Which of 10 crystals that contain zinc has a quasiparticle mass enhancement of 0.98, within 0.05? To answer this, I calculated the quasiparticle mass enhancement of one candidate after another with PBEsol+DMFT in w2dynamics 1.1.5 on the bands of Quantum ESPRESSO 7.5. The structures used here are those obtained from an earlier relaxation with r2SCAN. The calculations assume a paramagnet at 600 K. The table below gives the maximum instantaneous d-shell moment of every candidate, taken from earlier calculations.

| candidate | structure | max. instantaneous moment of a d shell (μB) |
|---|---|---|
| Zn2Ni6C | Fm-3m | 1.00 |
| HfZnPd6 | P4/mmm | 0.56 |
| ZnCr4Ga | P4/nmm | 2.26 |
| TiZnH6 | R-3m | 1.61 |
| TiZn | CsCl type | 1.74 |
| ZrZnNi4 | F-43m | 1.00 |
| Zn3Ru | I4/mmm | 1.33 |
| BaZn2Ni | R3m | 0.86 |
| VZnCu2S4 | I-4 | 2.08 |
| V2Zn5Fe | P-4m2 | 2.37 |

Earlier results for crystals that contain zinc show that those with a larger maximum instantaneous d-shell moment mostly have a larger quasiparticle mass enhancement. I used this to guide the choice of the next candidate. The quasiparticle mass enhancement of ZrZnNi4, the first candidate, is 1.39. Since the result exceeds the target, the next candidate has a smaller maximum instantaneous d-shell moment. I took HfZnPd6 (0.56 μB) and obtained 1.01. With this result, the crystal meets the target value 0.98, and no further candidates were needed.